Starting from 10 crystals that contain germanium, candidates were calculated one by one with PBE0 in PySCF to find one with a minimum direct gap of 3.426 eV, within 0.200 eV. The structures used here had first been relaxed with r2SCAN.

The mean atomic mass was available for all candidates before the search and is shown in the following table.

```
candidate,structure,mean atomic mass (u)
SiGe3,P-6m2,61.5
SiGeO4,Cmmm,27.5
Si7Ge,P-43m,33.7
TiGeO4,F-43m,30.7
SiGe,Ama2,50.4
SiGe,wurtzite,50.4
SiGe3,P3m1,61.5
SiGe,P-6m2,50.4
HfGeO4,P-4m2,52.5
SiGe2Sn,Cm,73.0
```

For crystals that contain germanium, earlier results indicated that the minimum direct gap is mostly smaller where the mean atomic mass is higher. This was used to pick candidates.

The search began with TiGeO4, whose minimum direct gap came out as 6.915 eV. To bring the value down, a higher mean atomic mass was needed. HfGeO4, with a mean atomic mass of 52.5 u, came next and gave 3.316 eV. This crystal met the target of 3.426 eV and was therefore the one sought.